Calculations with PBEsol in VASP determine at which biaxial strain in the (10-10) plane the in-plane stress of Ni3Pb2Se2 (R-3m) reaches 1.09 GPa, to within 0.10 GPa. Calculations are available only at -1.5, -0.75, +0.75 and +1.5 %.

At -1.5 %, the first run yields -1.56 GPa. The current value is too low, and more stretching needs more tensile stress. This points to -0.75 % as the next setting. It gives -0.75 GPa. A straight line through the two latest results meets the target near +0.95 %, so the next run uses +0.75 % and gives 0.69 GPa. By a linear estimate the target lies at about +1.17 %. The run at +1.5 %, the nearest setting, gives 1.34 GPa. No available setting reaches 1.09 GPa within tolerance. The target lies between the results for +0.75 % and +1.5 %, and +1.5 % is the closer, at 1.34 GPa. A linear estimate places the target at about +1.21 %.